The goal is to find, among 11 crystals of space group R-3m, a crystal with a band gap of 3.543 eV. A deviation of 0.100 eV is accepted. The band gap of each candidate is computed separately with r2SCAN in GPAW 26.7.0.

For each candidate, the formation energy is already available from earlier calculations. These values are collected in the following table.

| candidate | formation energy (eV/atom) |
|---|---|
| CsPt2S3 | -0.860 |
| SrGaAg2 | -0.274 |
| Ga4Br7 | -0.870 |
| InAgSe2 | -0.468 |
| ZrWN2 | -0.900 |
| NaLaTe2 | -1.664 |
| K4ZnP2 | -0.534 |
| CaAs2C | 0.119 |
| BaGe3 | -0.264 |
| Lu2Zn17 | -0.232 |
| SnSiO4 | -2.117 |

Earlier results indicate a rule for crystals of space group R-3m. Those with a higher formation energy mostly show a smaller band gap. The search relies on this rule.

Candidate one is K4ZnP2. Its calculated band gap is 1.362 eV.

The target is higher than this result. A candidate with a lower formation energy is therefore chosen. NaLaTe2, at -1.664 eV/atom, gives 1.836 eV.

The result falls short of the target. So we choose SnSiO4, whose formation energy is lower at -2.117 eV/atom. Its result is 3.585 eV.

This is the crystal that was looked for. No further candidates need to be checked.